Aim: find which of 10 bismuth-doped crystals reaches a substitution energy of 1.802 eV, give or take 0.300 eV. Method r2SCAN, program VASP 6.6.1, one crystal at a time.

Table of change in volume per atom for the candidates, taken from earlier calculations:

\begin{tabular}{lrrr}
\hline
candidate & crystal structure & defect & change in volume (\%) \\
\hline
NiSi & P2\_13 & Bi-doped, cell of 32 atoms & 7.5 \\
Zr3TiO8 & I-42m & Bi-doped, cell of 24 atoms & 2.9 \\
MgSnAsP & I2\_12\_12\_1 & Bi-doped, cell of 32 atoms & 1.2 \\
ZrHfN2 & P-3m1 & Bi-doped, cell of 32 atoms & 2.6 \\
ZrCo2Si2 & I4/mmm & Bi-doped, cell of 25 atoms & 2.6 \\
Mg2InSbN4 & Pmn2\_1 & Bi-doped, cell of 32 atoms & 1.2 \\
Hg2TeS & R3m & Bi-doped, cell of 28 atoms & 0.3 \\
SiGe2Sn3N8 & Imm2 & Bi-doped, cell of 28 atoms & 4.6 \\
Ba2ZrSnO6 & P4/mmm & Bi-doped, cell of 40 atoms & 1.7 \\
AlAs & zinc blende & Bi-doped, cell of 54 atoms & 1.3 \\
\hline
\end{tabular}

My choice follows earlier results for bismuth-doped crystals, in which a larger change in volume per atom mostly came with a higher substitution energy. I begin with Bi-doped Zr3TiO8 and get 8.795 eV. That is above the target. I move to a smaller change in volume per atom and take Bi-doped Hg2TeS (0.3 %), which gives 1.252 eV. The result is too low. Next is Bi-doped MgSnAsP, with a change in volume per atom of 1.2 %, which is larger. It gives 1.348 eV. Below target, so I go to Bi-doped Ba2ZrSnO6, with a larger change in volume per atom of 1.7 %, and get 9.033 eV. Too high, so next a crystal with a smaller change in volume per atom: Bi-doped AlAs, at 1.3 %. It gives 1.769 eV. This is the crystal sought. Search finished after five runs.